Which of 11 crystals that contain mercury has an elastic constant C11 of 67 GPa, to within 2 GPa? The elastic constant C11 is calculated with PBEsol in VASP, one candidate at a time.

From earlier calculations, the candidates have the following values of volume per atom.

```
candidate            volume per atom (Å³)
SrHgO2 (R-3m)                       20.07
Be3HgSeS3 (P3m1)                    17.28
Zn2CdHgSe2S2 (P3m1)                 23.74
Hg2Pd (P4/mmm)                      21.77
CdHg5Te6 (P31m)                     34.58
Cd2HgTe3 (P3m1)                     34.36
AlHgSbSe (R3m)                      28.97
HgCdTe2 (P4/mmm)                    27.10
Mg4ZnHgAs4 (P3m1)                   20.63
Cd2HgTe2Se (P3m1)                   32.35
Cd3Hg3SeS5 (P3m1)                   25.74
```

Earlier results suggest a rule for crystals that contain mercury. Those with a larger volume per atom mostly show a lower elastic constant C11, and the next candidate is picked accordingly.

Starting with Mg4ZnHgAs4, the result is 104 GPa. Above the target, so the search moves to a larger volume per atom. AlHgSbSe, with 28.97 Å³, gives 81 GPa. Linear estimate from the last two results: a volume per atom of about 34.05 Å³. The closest remaining candidate is Cd2HgTe3, at 34.36 Å³. It gives 64 GPa. A straight line through the two latest results meets the target at a volume per atom of about 33.41 Å³. Cd2HgTe2Se (32.35 Å³) is the nearest still untried, and it gives 66 GPa. This is the crystal that was looked for, so the search ends here.